# Looking among crystals of space group P6_3/mmc for one with a given minimum direct gap

Here 10 crystals of space group P6_3/mmc are screened for a minimum direct gap of 1.68 eV, with a tolerance of 0.10 eV, by calculating one candidate after the other with MS2 in GPAW.

Earlier calculations already give the mean nearest-neighbour distance for every candidate, as listed here:

| candidate | mean nearest-neighbour distance (Å) |
|---|---|
| Li3Bi | 2.743 |
| LiBC | 1.842 |
| Li3P | 2.461 |
| ScN | 2.146 |
| RbH | 2.902 |
| Si | 2.350 |
| Li3Sb | 2.684 |
| CuBr | 2.384 |
| Li3As | 2.530 |
| RbCl | 3.240 |

Earlier results for crystals of space group P6_3/mmc show that those with a larger mean nearest-neighbour distance mostly have a larger minimum direct gap, which helps guide the choice of the next candidate.

First up is Li3As, with a result of 2.36 eV. Being too high, this calls for a candidate with a mean nearest-neighbour distance that is smaller. Si, at 2.350 Å, gives 1.68 eV. This crystal fits the requirement, so no further candidates need to be checked.